## Screening crystals of two elements for a prescribed minimum direct gap

Among 12 crystals of two elements, one is to be found whose minimum direct gap equals 6.175 eV within a tolerance of 0.200 eV. The candidates are calculated one after another, with HSE06@PBE in GPAW 26.7.0. Prior to these calculations, each crystal structure was relaxed with r2SCAN.

Values of mean atomic mass, already available for all candidates, are listed here.

```
candidate        mean atomic mass (u)
SiSn (C2/m)                     73.40
SiC2 (P3m1)                     17.37
SnC (P3m1)                      65.36
BiF3 (Fm-3m)                    66.49
ZnP4 (P4_12_12)                 37.86
HgF2 (fluorite)                 79.53
SrO2 (I4/mmm)                   39.87
Cs2O (R-3m)                     93.94
CaF2 (Pmc2_1)                   26.02
SrI2 (fluorite)                113.81
Al2O3 (C2/m)                    20.39
ZnF2 (Pbcn)                     34.46
```

The selection is guided by earlier results for crystals of two elements, in which a higher mean atomic mass mostly accompanies a smaller minimum direct gap.

HgF2 is calculated first. The result is 2.970 eV.

This is too low, so a crystal with a lower mean atomic mass is taken next: SrO2, whose mean atomic mass is 39.87 u. It gives 4.875 eV.

The value lies below the target. A candidate with a lower mean atomic mass is therefore needed, and Al2O3, with 20.39 u, is calculated, giving 6.892 eV.

A straight-line estimate gives a mean atomic mass of approximately 27.31 u for the target. Of the candidates left, CaF2 lies nearest, at 26.02 u, and a value of 9.103 eV is found.

For CaF2, the value departs from the target instead of approaching it, which shows that the mean atomic mass is not the only factor. The search goes on. A value above the target calls for a crystal with a higher mean atomic mass. The choice falls on ZnP4 (37.86 u), which yields 1.609 eV.

The linear estimate from the last two results is a mean atomic mass of about 30.65 u. Since ZnF2, at 34.46 u, is the closest candidate remaining, it is calculated next, giving 6.185 eV.

This result is within the tolerance of the target, so the search among the crystals is complete.